**Among sheets that contain bromine, one crystal with the wanted ionisation energy**

One at a time, 11 sheets that contain bromine are examined with PBE+D3(BJ) in GPAW 26.7.0 to find a crystal whose ionisation energy comes to 5.46 eV, within 0.07 eV. Each candidate's mean nearest-neighbour distance is known from earlier work of this kind and is shown in the following table.

| candidate | form | mean nearest-neighbour distance (Å) |
|---|---|---|
| MgCdBr2Cl2 | single layer | 2.600 |
| NiBr2 | single layer | 2.535 |
| MgBr2 | 4 layers | 2.673 |
| NbAlBr2N2 | single layer | 2.190 |
| NbSe2Br2 | 2 layers | 2.543 |
| TiBrN | single layer | 2.202 |
| MgGeBr6 | single layer | 2.535 |
| SbBrO | single layer | 2.547 |
| TiPbBr6 | single layer | 2.590 |
| LiCuBr2 | 2 layers | 2.490 |
| MgZnBr4 | 2 layers | 2.640 |

Previous results for sheets that contain bromine reveal that the mean nearest-neighbour distance and the ionisation energy tend to rise together, those with a larger mean nearest-neighbour distance mostly having a higher ionisation energy. This helps to narrow the search.

Calculated first, SbBrO has an ionisation energy of 6.72 eV. The last result lies above the target, which points to a crystal with a smaller mean nearest-neighbour distance. NbAlBr2N2, at 2.190 Å, produces 5.51 eV. This crystal fulfils the requirement, and no further candidates need to be examined.